Matching a target band gap within a set of crystals that contain scandium

Which of 8 crystals that contain scandium has a band gap of 0.7 eV, within 0.1 eV? Candidates are calculated one after another with revTPSS, run in VASP 6.6.1. The geometries used here come from an earlier relaxation with PBE.

For guidance, the already known mean atomic mass of every candidate is tabulated below.

| candidate | structure | mean atomic mass (u) |
|---|---|---|
| MgSc3Ag4 | Im-3m | 73.8 |
| ScInN2 | P-3m1 | 46.9 |
| Sc10GaInN12 | C2/m | 33.4 |
| ScGa2InO6 | R3 | 39.5 |
| ScGa2BN4 | Pm | 31.4 |
| ScTaMo2 | P2/m | 104.5 |
| Sc2Sb2Te3Se3 | Pm | 95.3 |
| NaSc3HgAs4 | P-43m | 73.1 |

Previous results for crystals that contain scandium indicate that a higher mean atomic mass mostly comes with a smaller band gap. Candidates were chosen with this in mind.

A first calculation, for MgSc3Ag4, gives 0.0 eV. Too low. Next comes ScInN2, whose mean atomic mass is lower (46.9 u). Result: 0.8 eV. This crystal matches the target, so the search is stopped. Total: two runs.